This search looks for the thickness of a film with (110) faces that gives InAuSn (I4mm) a surface energy of 0.425 J/m², within 0.006 J/m². All runs use PET-MAD-S 1.6 in UPET. Runs can only be done at the following settings: 4.7, 7, 9.3 and 11.6 Å.

At 11.6 Å, the first calculation gives 0.328 J/m².

With the first run at one end of the range and its value too low, the remaining choices all lie on one side. Running 9.3 Å gives 0.387 J/m².

Right direction, but still short of the target. We continue to 4.7 Å and get 0.454 J/m².

We now know the target is somewhere between 4.7 Å and 9.3 Å. A run at 7 Å gives 0.428 J/m².

The target of 0.425 J/m² is met within the tolerance, and the search ends here.